Goal: a transverse speed of sound of 2.01 km/s, with a tolerance of 0.06 km/s. Candidates: 11 crystals that contain gallium. Method: PET-OMat-S in UPET, one crystal per run.

For each candidate, earlier calculations have already given the volume per atom:

| candidate | volume per atom (Å³) |
|---|---|
| Mn3GaN (Pm-3m) | 10.784 |
| GaB3P4 (P-43m) | 13.848 |
| Ga4In4Bi3SbAs4 (R3m) | 31.099 |
| Ga3InBSb5 (R3m) | 28.833 |
| Al3Ga3Sb2As4 (Cm) | 25.691 |
| GaFe2P (P2_1) | 11.767 |
| MgMn6Al2GaAs3 (P-6m2) | 14.354 |
| AlGaSbAs (R3m) | 26.684 |
| Ga4In3Sb7 (R3m) | 32.840 |
| Ga2B2SbP3 (Fmm2) | 17.523 |
| AlGaInSb3 (P3m1) | 32.253 |

In earlier results on crystals that contain gallium, volumes per atom and transverse speeds of sound mostly move in opposite directions: a larger volume per atom, a lower transverse speed of sound. That guides the choice. GaB3P4 comes first, with a transverse speed of sound of 5.36 km/s. Above target, so Ga4In3Sb7 is chosen for its larger volume per atom of 32.840 Å³. It yields 2.00 km/s. With this result, the crystal sought is identified.